**Search over the biaxial strain in the (001) plane for a target minimum direct gap of Y2TeO2 (I4/mmm)**

I wanted to know at which biaxial strain in the (001) plane the minimum direct gap of Y2TeO2 (I4/mmm) would come to 2.15 eV, within 0.01 eV. This was worked out with PBEsol calculations in FLEUR MaX-R8.1. For this question, the available settings were -1, 0, +1 and +2 %, and each run used one of these values.

I started at +2 %, which gave 2.11 eV.

With the first result too low at the outermost setting, only one direction was left to search. I then ran +1 %, and it gave 2.17 eV.

The search stopped with no setting inside the tolerance. Between the neighbouring settings +1 % and +2 % the result passed 2.15 eV, but neither point was near enough. The closest was +1 %, which gave 2.17 eV. Drawing a straight line between the two results gave roughly +1.3 % for the target.